### Searching crystals of space group Cm that contain selenium for a target maximum zone-centre phonon frequency without LO shift

We look for a crystal with a maximum zone-centre phonon frequency without LO shift of 184 cm⁻¹, allowing 9 cm⁻¹, among 15 crystals of space group Cm that contain selenium. One candidate at a time is calculated with PET-MAD-S 1.6+D3(BJ) in UPET. Values of the mean nearest-neighbour distance for all candidates, known from earlier calculations, are given here.

```
candidate     mean nearest-neighbour distance (Å)
W2MoSe2S4                                   2.429
BiSb3Te4Se2                                 2.964
Mo4TeSe4S3                                  2.472
Ga3Se2S                                     2.402
W2SnSe2S4                                   2.461
Sb4Te3Se2S                                  2.879
TiSn3Se2S6                                  2.522
Sb6Te4Se4S                                  2.859
Zn5PbSe3S3                                  2.388
Ga3In3Te2Se4                                2.550
ZrHf2Se4S2                                  2.599
Ga6TeSe3S2                                  2.427
GaIn5Se6                                    2.594
ZrSnSe3S                                    2.646
TiPtSe2S2                                   2.411
```

Within crystals of space group Cm that contain selenium, the maximum zone-centre phonon frequency without LO shift has mostly been lower where the mean nearest-neighbour distance is larger, according to earlier results. This rule, limited to crystals of space group Cm that contain selenium, steers the choice of candidates.

First calculated is TiPtSe2S2, and the result is 400 cm⁻¹. The value is too high. A larger mean nearest-neighbour distance should help, so Sb4Te3Se2S (2.879 Å) is next. Its result is 191 cm⁻¹. The search ends with this crystal, after two runs.